For ZrAs (P6_3/mmc), what biaxial strain in the (0001) plane gives a volume per atom of 20.05 Å³ within 0.03 Å³? Calculations with PBEsol, done in GPAW, will tell us. The calculations can only be run at the following settings: -1, 0, +1 and +2 %.

We begin at 0 % and obtain 19.83 Å³.

The result so far is too low. Since stretching a crystal usually gives it more volume, the next setting should lie on the side that corrects this, so we ran +1 %, which gave 20.04 Å³. The value is within the tolerance, which completes the search after two runs.